**The pressure at which ScB2 (P6/mmm) attains a chosen lattice parameter c**

Here the question is at which pressure the lattice parameter c of ScB2 (P6/mmm) comes to 3.408 Å (within 0.004 Å). Calculations with PBEsol in Quantum ESPRESSO 7.5 provide the answer. Runs are available at 0, 3, 6 and 12 GPa and at no other settings.

Our first calculation was done at 0 GPa. It yields 3.485 Å. The value so far is too high. Since pressure usually shortens the lattice parameters, the next run moved to 3 GPa, which gave 3.465 Å. Following a straight line through the two most recent runs, we expect the target around 11.5 GPa. At 12 GPa, the nearest available setting, we obtain 3.410 Å. The result falls within the tolerance, so this setting is the one we keep.